I searched for the biaxial strain in the (0001) plane that gives Si3Ge3N8 (P-6) a band gap of 2.742 eV, accepting a deviation of 0.030 eV. All runs used optB88-vdW with CP2K. No settings other than 0, +0.5, +1 and +1.5 % can be used for the runs.

At 0 %, the calculation gives 3.035 eV. An extreme setting was used first, and the value it produced is too high. The remaining options are all on one side, so the next run is at +0.5 %, with the result 2.920 eV.

Linearly, the target would be reached at about +1.27 %. The nearest setting available is +1.5 %, and it yields 2.671 eV. A straight line through the last two runs reaches the target at about +1.21 %. The nearest available setting is +1 %, which gave 2.799 eV. The target of 2.742 eV falls between the results obtained at the neighbouring settings +1 % and +1.5 %. Neither is within the tolerance, so no setting is found. The closest result is the one for +1 %, namely 2.799 eV. A linear estimate between the two points gives about +1.22 %.